Which pressure gives KNaO (half-Heusler) a minimum direct gap of 3.213 eV? A deviation of up to 0.080 eV is accepted. The minimum direct gap is calculated with PBE in GPAW 26.7.0. The choice of setting is limited to 0, 5, 10, 15 and 20 GPa.

The first run, at 0 GPa, gives 1.962 eV.

The value from the first run is too low. That run used an extreme setting, so every remaining setting lies on one side. We try 5 GPa next and get 2.480 eV.

A straight line through the last two results points to 12.1 GPa. The nearest setting we can use is 10 GPa. It gives 2.881 eV.

A linear estimate from the last two points gives about 14.1 GPa. We run the closest available setting, 15 GPa, and get 3.218 eV.

This meets the target, 3.213 eV, within the tolerance. The search took four runs.